Here it is shown how the share of Te replaced by S can be found at which the mean nearest-neighbour distance of MgTe (wurtzite) equals 2.4626 Å to within 0.0090 Å. Each run is a calculation with SCAN+rVV10 in VASP. It should be kept in mind that runs are possible at 0, 25, 50, 75 and 100 % and at no other settings.

A value of 2.7865 Å is found in the first run, which is made at 0 %.

The search was started at an extreme setting, and the result came out too high. Only one direction is left open. With 25 %, the next run yields 2.6183 Å.

A straight line through the last two runs reaches the target at about 48 %. The nearest setting available is 50 %, where 2.5361 Å is obtained.

By a linear estimate through the last two points, about 72 % would be needed. The run is therefore made at 75 %, the nearest available setting, and gives 2.4823 Å.

The last step went in the right direction but not far enough. The next run is therefore made further on, at 100 %, and gives 2.4367 Å.

Settings 75 % and 100 % are neighbours, and their results enclose the target, 2.4626 Å. Neither of them is close enough, so the search ends without a match. The best result, 2.4823 Å, is given by 75 %. By linear interpolation, the target would be reached at about 86 %.

The runs are collected in the following table in the order in which they were carried out.

```
share replaced (%)  mean nearest-neighbour distance (Å)
0                                                2.7865
25                                               2.6183
50                                               2.5361
75                                               2.4823
100                                              2.4367
```